We sought the biaxial strain in the (0001) plane at which the minimum direct gap of MoSe2 (P6_3/mmc) reaches 1.67 eV, within 0.02 eV. The minimum direct gap was calculated with r2SCAN+rVV10 in VASP 6.6.1. The crystal structures had been relaxed beforehand with PBE+D3(BJ). Only -2, -1, 0, +1 and +2 % are available as settings for the runs.

The first run, at 0 %, gives 1.56 eV.

The value falls short of the target. A second run at -1 % gives 1.67 eV.

This is within the tolerance, and the search ends.